# Finding the strain along [111] under uniaxial stress at which AsTe (rock salt) reaches a target volume per atom

The task is to bring the volume per atom of AsTe (rock salt) to 25.971 Å³, within 0.006 Å³, by changing the strain along [111] under uniaxial stress. Each run is a PBE calculation in GPAW 26.7.0. Only a fixed set of settings can be used. These are 0, +0.8, +1.6 and +2.4 %.

Our first calculation is at +1.6 %. It yields 26.044 Å³.

So far the result is too high. Because stretching a crystal usually gives it more volume, the next setting is +0.8 %. It gives 26.003 Å³.

Fit a straight line to the last two points. It predicts the target at about +0.18 %. So we try 0 %, which gives 25.974 Å³.

That is within the tolerance, so the search stops here.